Among 15 crystals that contain gallium, we looked for a crystal with a formation energy of −0.4858 eV/atom, within 0.0600 eV/atom. Each candidate was calculated separately with r2SCAN in VASP. Before the search began, we collected the mean nearest-neighbour distance of each candidate from earlier calculations, as shown in the table.

```
candidate    structure  mean nearest-neighbour distance (Å)
Ga3In2As5           Cm                               2.4914
GaSe            I4/mcm                               2.6048
AlGa3PN3            Pm                               1.9775
Al5GaSb2As4       Pmm2                               2.4906
Al4Ga2Sb5As         Cm                               2.5987
NaGa2           I4/mmm                               2.9079
ScGaGeO           R-3m                               2.1760
ScAl2GaN4        P-42m                               1.9381
Ga2Mo         P6_3/mmc                               2.5153
AlGa2N3         P6_3mc                               1.9179
Ga2PN           Pmc2_1                               2.0739
GaInTe2           R-3m                               3.0129
Ga4GeSb2Te        Fmm2                               2.5370
GaInSbN           P3m1                               2.1921
Al5GaSb3As3       P3m1                               2.5249
```

The choice of the next candidate followed earlier results for crystals that contain gallium, in which a larger mean nearest-neighbour distance was mostly accompanied by a higher formation energy.

1. First, GaInTe2 was calculated, giving a formation energy of −0.3018 eV/atom.
2. The result was above the target, and we moved to a smaller mean nearest-neighbour distance with NaGa2 (2.9079 Å), which gave −0.0585 eV/atom.
3. With NaGa2, the result moved away from the target although the rule of thumb suggested otherwise, so the mean nearest-neighbour distance was not the only factor at work. The search continued. Because the last result was too high, GaSe, with a smaller mean nearest-neighbour distance of 2.6048 Å, was calculated next and gave −0.4694 eV/atom.

This was the crystal we had been looking for, and the search ended there.